Calculations with CHGNet 0.3.0 in the chgnet package were used to find the biaxial strain in the (001) plane at which In2Si2O7 (C2/m) has a density of 4.887 g/cm³, within 0.006 g/cm³. The settings at which runs are possible are limited to -1, 0, +1 and +2 %.

A first run was made at 0 % and gave 4.852 g/cm³. So far the value is too low. The next setting, -1 %, was picked on the side indicated by the fact that stretching a crystal usually lowers its density, and it gave 4.891 g/cm³.

This agrees with the target of 4.887 g/cm³ within the tolerance. In total, two runs were made. From interpolation between the runs, about -0.90 % would be needed for exactly 4.887 g/cm³.